For ZnCd3S4 (P-43m), runs with r2SCAN in GPAW 26.7.0 were used to locate the pressure that gives a change in volume per atom of −4.18 % ± 0.30 %. The search is restricted to the computed settings, namely 1.5, 3, 4.5 and 6 GPa.

Starting at 1.5 GPa, the value obtained is −2.15 %.

A value that is too high at the outermost setting leaves only one direction open. This was the outcome of the first run, and the search continued with 4.5 GPa, which gave −5.83 %.

From the last two points, a linear estimate puts the target at roughly 3.2 GPa. The nearest setting is 3 GPa, where the result is −4.08 %.

The search therefore ends, having required three runs in total.

The table below summarises the runs described above, listed in the sequence in which they were made.

| pressure (GPa) | change in volume (%) |
|---|---|
| 1.5 | −2.15 |
| 4.5 | −5.83 |
| 3 | −4.08 |